Calculations with PBEsol in the unnamed plane-wave code are used to find the biaxial strain in the (10-10) plane that gives SiBPN4 (R3) an electronic permittivity of 3.83, with a tolerance of 0.01. Runs are available at 0, +1.5, +3 and +4.5 % and at no intermediate or further settings.

A first run at 0 % results in 3.80.

The first run used a setting at one end of the available range, and the result was too low. Only settings on one side are therefore left, and +3 % was run next. It gave 3.87.

A straight line through the last two runs reaches the target at about +1.3 %. The nearest available setting is +1.5 %, which gives 3.83.

The result is within the tolerance, which ends the search. In total, three runs were needed.

The runs described above are listed in the following table in order of execution.

<table>
<tr><th>strain (%)</th><th>electronic relative permittivity</th></tr>
<tr><td>0</td><td>3.80</td></tr>
<tr><td>3</td><td>3.87</td></tr>
<tr><td>1.5</td><td>3.83</td></tr>
</table>